We look for the biaxial strain in the (0001) plane that gives Zn8SeS7 (P3m1) a volume per atom of 20.771 Å³, to within 0.040 Å³. Each run is a PBE calculation in GPAW. For this search, the available settings are -1.5, -0.75, 0, +0.75 and +1.5 %. Values in between cannot be calculated.

The search begins at 0 %, with a result of 20.534 Å³. Our value is too low. Because stretching a crystal usually gives it more volume, the search moves toward +1.5 %. That run gives 20.970 Å³. Draw a straight line through the last two results. It hits the target at about +0.82 %. We run the nearest setting, +0.75 %, and get 20.751 Å³. This is within the tolerance. The search ends.